A crystal with an estimated Vickers hardness of 3.3 GPa, to within 0.8 GPa, is to be found among 12 crystals of space group P3m1 that contain tin. Each candidate is calculated in turn with PET-OMat-S in UPET. For each candidate, the volume per atom had already been calculated. These values are collected in the table below.

| candidate | volume per atom (Å³) |
|---|---|
| Si3Ge2Sn | 23.8 |
| Si12SnC3 | 17.1 |
| GeSn3C2 | 20.3 |
| Si2Ge3Sn3 | 27.3 |
| SiGe4Sn | 25.2 |
| Si5SnC6 | 11.4 |
| Si3GeSn2 | 25.9 |
| SiGe3Sn2 | 27.2 |
| Si2SnC3 | 12.4 |
| Si4GeSn2C5 | 14.0 |
| GeSn | 30.2 |
| Si4SnC5 | 11.6 |

A trend known from earlier results for crystals of space group P3m1 that contain tin was used: a larger volume per atom mostly goes with a lower estimated Vickers hardness.

1. For the first candidate, Si12SnC3, a value of 8.5 GPa is found.
2. Since the value is too high, a candidate with a larger volume per atom is chosen. GeSn3C2 (20.3 Å³) gives 5.2 GPa.
3. A straight line through the last two results puts the target at a volume per atom of about 22.1 Å³. Of the remaining candidates, Si3Ge2Sn comes closest with 23.8 Å³, and it gives 6.5 GPa.
4. The result for Si3Ge2Sn does not follow the rule of thumb and lies further from the target. Other factors besides the volume per atom evidently play a part. The search continues. With the result too high, SiGe3Sn2 is taken next, as its volume per atom of 27.2 Å³ is larger. It gives 4.8 GPa.
5. A straight line through the last two results puts the target at a volume per atom of about 30.2 Å³. Of the remaining candidates, GeSn comes closest (30.2 Å³), and it gives 3.7 GPa.

The target of 3.3 GPa is matched within the tolerance by this crystal, and the search was closed after five runs.